### Exercise: the lattice parameter c of InAlN2 (P3m1) as a function of the share of In replaced by Sc

The task in this exercise is to find the share of In replaced by Sc that brings the lattice parameter c of InAlN2 (P3m1) to 16.403 Å, to within 0.030 Å, using PBE as implemented in the unnamed code. Calculations are available only at the following settings: 0, 33.3, 66.7 and 100 %.

Starting at 100 %, the calculation yields 15.796 Å. Since the opening run sat at an end of the available settings and fell short of the target, the search can move in one direction only. The next candidate is 66.7 %, which yields 15.973 Å. The last step helped but did not go far enough. At 0 % the result is 16.408 Å. Here the result meets the target within the tolerance, and the search is complete after three runs.

Below, the runs just described are set out in the order they were performed.

| share replaced (%) | c (Å) |
|---|---|
| 100 | 15.796 |
| 66.7 | 15.973 |
| 0 | 16.408 |